## Finding the biaxial strain in the (0001) plane that gives CaMg14Nb (P-6m2) a chosen density

For CaMg14Nb (P-6m2), the question is which biaxial strain in the (0001) plane gives a density of 2.137 g/cm³ within 0.006 g/cm³. It is answered with r2SCAN+D3(BJ) calculations, run in the unnamed plane-wave code. The choice is limited to -1.6, -0.8, 0, +0.8 and +1.6 %, since these are the only settings at which runs can be made.

The first run, at 0 %, gives 2.196 g/cm³.

Here the value is too high, and stretching a crystal usually lowers its density. This points to +1.6 % as the next setting, which yields 2.140 g/cm³.

Since this falls within the tolerance, the search is complete after two runs.